Data for crystals that contain oxygen: locating a given elastic constant C13

An elastic constant C13 of 81.9 GPa, to within 4.0 GPa, is sought among 16 crystals that contain oxygen. Each candidate in turn is calculated with MACE-MPA-0 in MACE 0.3.16. Values of the volume per atom for all candidates, obtained in earlier calculations, are collected in the table below.

```
candidate,structure,volume per atom (Å³)
Sr2InPO6,P4/mmm,12.645
LuSc2AlO6,P-6m2,12.160
YSbO4,I4_1/amd,15.173
GaFe3O6,R3,10.611
Al4AsP3O16,I-4,16.587
Ba2LaSbO6,R-3,16.606
Zn2GaIn3O8,R-3m,12.618
ZrHfSn2O6,R3m,15.189
Cr3PO7,R3m,11.946
BaZr2PbO6,P4/mmm,15.170
Al3GaCu4O8,P-3m1,10.582
Cs3PtO2,P4_2/mnm,29.180
LiGaO2,P4_12_12,11.721
SrGe2PbO6,P4/mmm,11.743
LaAl2GaO6,R3,10.702
CoBiSO2,P4mm,15.991
```

The choice is guided by earlier results for crystals that contain oxygen: within that group, those with a larger volume per atom mostly show a lower elastic constant C13. For LuSc2AlO6, the first candidate, the elastic constant C13 comes out at 101.7 GPa. This is too high, so the next candidate has a larger volume per atom: BaZr2PbO6, with 15.170 Å³. It gives 88.3 GPa. Joining the last two results by a straight line gives a volume per atom of about 16.608 Å³ for the target. Ba2LaSbO6, with 16.606 Å³, is the closest of those remaining and gives 81.3 GPa. The search therefore ends here, after three runs, with this crystal as the answer.